Target: a minimum direct gap of 0.71 eV (within 0.01 eV) for ZnCdSeS (P3m1). The pressure is varied and each setting is calculated with PBE in VASP. Calculations are available only at 0, 1, 2 and 4 GPa.

The first run, at 2 GPa, gives 0.73 eV. This is too high, and one run does not show which way to go, so a second run is made at 4 GPa. It gives 0.77 eV. Drawing a straight line through the last two runs puts the target near 1.0 GPa. The closest available setting is 1 GPa, which gives 0.71 eV. The result lies within the tolerance, and the search stops here.

In the following table, the runs are listed in the order in which they were carried out.

```
pressure (GPa)	minimum direct gap (eV)
2	0.73
4	0.77
1	0.71
```